This search looks for the strain along [0001] under uniaxial stress at which the density of Si3Ge3N8 (R3) equals 4.691 g/cm³, to within 0.004 g/cm³. All runs are done with PBEsol in VASP. Runs can only be done at -1.5, -0.75, 0, +0.75 and +1.5 %.

A first run at 0 % gives 4.712 g/cm³. So far the result is too high. It is known that stretching a crystal usually lowers its density. This points to +1.5 % as the next setting, which gives 4.670 g/cm³. Drawing a straight line through the last two results puts the target near +0.75 %. The next run is at +0.75 %, the nearest setting available, and gives 4.691 g/cm³. That meets the target within the tolerance, so the search finishes with three runs.